## Volume per atom of Sn (diamond) as a function of biaxial strain in the (001) plane

The aim here is to find the biaxial strain in the (001) plane at which Sn (diamond) has a volume per atom of 37.533 Å³, within 0.080 Å³. The volume per atom was calculated with PBE in ABINIT. The setting can take only the values 0, +1.5, +3 and +4.5 %, and no other values were available for the calculations.

Starting at 0 %, we obtain 36.963 Å³. At this point the value is too low. It is known that stretching a crystal usually gives it more volume. Following this, we chose +1.5 %, which gives 37.513 Å³. The result falls within the tolerance, which completes the search after two runs.